Calculations with PBE in VASP, made for one candidate at a time, are to find which of 13 point defects in crystals that contain arsenic has a substitution energy of 1.045 eV, within 0.100 eV. Earlier calculations give the distance to the site's neighbours of each candidate, as listed below.

| candidate | crystal structure | defect | mean distance to neighbours (Å) |
|---|---|---|---|
| Mn2As | P4/nmm | Bi-doped, cell of 24 atoms | 2.74 |
| CaNi2As2 | I4/mmm | P-doped, cell of 25 atoms | 2.28 |
| NaLiFe2As2 | P4mm | P-doped, cell of 24 atoms | 2.21 |
| BaFeCoAs2 | I-4m2 | Ni-doped, cell of 25 atoms | 2.38 |
| Al3GaAsP3 | Pmm2 | Hg-doped, cell of 32 atoms | 2.55 |
| AlGa5As6 | P3m1 | Pb-doped, cell of 36 atoms | 2.76 |
| Na2Re2AsP | P4mm | Te-doped, +3% biaxial strain in the (001) plane, cell of 24 atoms | 2.70 |
| TaAs | I4_1md | P-doped, cell of 36 atoms | 2.57 |
| MgSnAs2 | I-42d | Ga-doped, cell of 32 atoms | 2.50 |
| GaInAs2 | R3m | Pb-doped, cell of 28 atoms | 2.83 |
| Al2SbAs | P3m1 | Ge-doped, cell of 36 atoms | 2.47 |
| Al3GaAs3P | R3m | In-doped, cell of 32 atoms | 2.58 |
| AlGa2AsP2 | Imm2 | N-doped, cell of 30 atoms | 2.04 |

Previous results for point defects in crystals that contain arsenic show distance to the site's neighbours and substitution energy rising mostly together, those with a larger distance to the site's neighbours having a higher substitution energy. This guides the selection.

The first candidate is Ni-doped BaFeCoAs2, whose substitution energy comes out as -0.038 eV.

The value falls short of the target, so the search moves to a larger distance to the site's neighbours, taking In-doped Al3GaAs3P (2.58 Å). Its result is 0.281 eV.

This is too low, so a crystal with a larger distance to the site's neighbours comes next: Pb-doped AlGa5As6, with a distance to the site's neighbours of 2.76 Å. It gives 1.442 eV.

By a linear estimate, a distance to the site's neighbours of about 2.70 Å should meet the target. Among the remaining crystals, Te-doped Na2Re2AsP lies nearest with 2.70 Å. Its result is 1.070 eV.

This crystal is therefore the one sought, and the search ends.